We want to find the strain along [0001] under uniaxial stress that brings the minimum direct gap of SiGeO4 (P6_3) to 4.34 eV, within 0.01 eV. The minimum direct gap is calculated with PBEsol, using VASP 6.6.1. Only the settings -1.5, 0, +1.5 and +3 % can be used for the calculations.

A first run at 0 % gives 4.41 eV. That is above the target, but one point does not tell which way to go. A run at +3 % gives 4.22 eV.

The straight line through the last two points crosses the target at about +1.1 %. Running at +1.5 %, the closest available setting, gives 4.33 eV. This meets the tolerance, and no further runs are needed.